Which of 9 crystals of space group Cmcm has a formation energy of -0.31 eV/atom, within 0.07 eV/atom? The formation energy is calculated with PBEsol in the unnamed plane-wave code, one candidate at a time. Earlier calculations give the mean nearest-neighbour distance of each candidate, as listed below.

```
candidate  mean nearest-neighbour distance (Å)
ZrAl                                      2.75
TiGe                                      2.54
Fe4S3F5                                   2.06
ThMnSe3                                   2.67
SrO2                                      1.82
MgAu2P                                    2.59
NbB                                       2.14
Li2CrO4                                   1.75
CrAg2O4                                   1.82
```

For crystals of space group Cmcm, earlier results show that the formation energy is mostly higher when the mean nearest-neighbour distance is larger, so the next candidate is chosen with that in mind.

1. Calculated first, MgAu2P gives a formation energy of -0.23 eV/atom.
2. That lies above the target. Choosing a smaller mean nearest-neighbour distance leads to NbB, at 2.14 Å, which gives -0.85 eV/atom.
3. Linear estimate from the last two results: a mean nearest-neighbour distance of about 2.53 Å. The closest remaining candidate is TiGe, at 2.54 Å, giving -0.68 eV/atom.

After three runs, the search ends without a match. The results and the search rule point to a mean nearest-neighbour distance between 2.54 Å and 2.59 Å, and none of the remaining untried candidates lies in that range. The closest was MgAu2P, with -0.23 eV/atom.